Among 12 single layers, we seek one whose minimum direct gap equals 1.660 eV within 0.050 eV, evaluating the candidates one after another with rev-vdW-DF2 in CP2K.

Values of the mean nearest-neighbour distance from earlier calculations are available for all candidates and appear in the table that follows.

| candidate | mean nearest-neighbour distance (Å) |
|---|---|
| TiS3 | 2.2630 |
| MoTeSe | 2.6142 |
| WO2 | 2.0412 |
| HfTiN2Cl2 | 2.1888 |
| GeTe | 2.7616 |
| NbSbC2 | 2.1134 |
| W2MoSe3S3 | 2.4551 |
| Bi2TeSe2 | 2.9884 |
| SnSb2Te4 | 3.1045 |
| BiSbAs2Te3Se3 | 2.8007 |
| GeSb2Te3Se | 2.9596 |
| TaSbC2 | 2.1039 |

Since earlier results for single layers show a larger mean nearest-neighbour distance mostly accompanying a smaller minimum direct gap, the search among them relied on this tendency.

The first calculation, for SnSb2Te4, yields 0.832 eV. With the result too low, the search moves to MoTeSe, whose mean nearest-neighbour distance of 2.6142 Å is smaller, and obtains 1.247 eV. A linear estimate from the last two results places the target near a mean nearest-neighbour distance of 2.1263 Å, so we take NbSbC2, the closest remaining candidate at 2.1134 Å, which yields 1.685 eV. Its value matches the target of 1.660 eV within the tolerance, so this crystal is the one the search was looking for.